**The biaxial strain in the (0001) plane required for a target volume per atom in NaLiS2 (P3m1)**

To locate the biaxial strain in the (0001) plane that brings the volume per atom of NaLiS2 (P3m1) to 18.76 Å³ (tolerance 0.02 Å³), we carried out a series of PBEsol+D3 calculations with SIESTA 5.4.2. Calculations are available only at the following settings: 0, +0.5, +1 and +1.5 %.

The first run, at 0 %, gives 18.46 Å³. Because stretching a crystal usually gives it more volume, a value that is too low indicates on which side the target lies. The next run was therefore made at +0.5 % and yielded 18.61 Å³.

The straight line through the last two points meets the target at roughly +1.00 %. We therefore ran +1 %, the nearest available setting, and obtained 18.77 Å³. This agrees with the target of 18.76 Å³ within the tolerance, and the search ends after three runs.

All of the calculations discussed in this section are listed below in the order of execution.

```
strain (%),volume per atom (Å³)
0,18.46
0.5,18.61
1,18.77
```